**Selection from crystals that contain magnesium by band gap**

Calculations with mTASK in VASP were made, one candidate at a time, to find which of 11 crystals that contain magnesium had a band gap of 1.10 eV within 0.10 eV. The crystal structures had been relaxed with HSE06 beforehand.

Each candidate's mean atomic mass, known beforehand, is given in the table below.

\begin{tabular}{lrr}
\hline
candidate & structure & mean atomic mass (u) \\
\hline
MgC2 & P4\_2/mnm & 16.11 \\
MgWO4 & P2/c & 45.36 \\
MgGeAsP & I2\_12\_12\_1 & 50.71 \\
Mg2Hg3Te5 & I-4m2 & 128.84 \\
MgSnO3 & R-3 & 38.20 \\
MgSnAsP & I2\_12\_12\_1 & 62.23 \\
MgSnSbP & I2\_12\_12\_1 & 73.94 \\
MgSnAs2 & I-42d & 73.21 \\
MgGeSbAs & I2\_12\_12\_1 & 73.40 \\
Mg2InAgS4 & I-42m & 49.94 \\
Mg4GaInAg2S8 & Amm2 & 47.12 \\
\hline
\end{tabular}

The candidates were ordered using earlier results for crystals that contain magnesium: in those, a higher mean atomic mass mostly meant a smaller band gap. MgSnAsP came first and gave a band gap of 2.36 eV. Too high, so the search moved to a higher mean atomic mass, choosing MgSnSbP at 73.94 u. It gave 1.73 eV. The value was above the target. A higher mean atomic mass was needed, and Mg2Hg3Te5, at 128.84 u, gave 1.17 eV. This one fell within the tolerance and was taken as the result of the search for 1.10 eV.